Tuning the volume per atom of TiTa2V5C4 (P3m1) through the biaxial strain in the (0001) plane

For TiTa2V5C4 (P3m1), the goal is a volume per atom of 11.24 Å³ within 0.04 Å³, and PBE calculations in SIESTA are used to find the biaxial strain in the (0001) plane that achieves it. Because the runs could be performed only at -4.5, -3, -1.5 and 0 %, the search for the wanted value is restricted to these settings.

Starting at 0 %, the calculation returns 12.05 Å³. The value so far was too high. Because stretching a crystal usually gives it more volume, the next run used -1.5 %, which gave 11.78 Å³. Drawing a straight line through the last two results places the target near -4.5 %. The run at -4.5 %, the nearest possible setting, gives 11.25 Å³. The value is therefore acceptable, and the search concludes after three runs in total.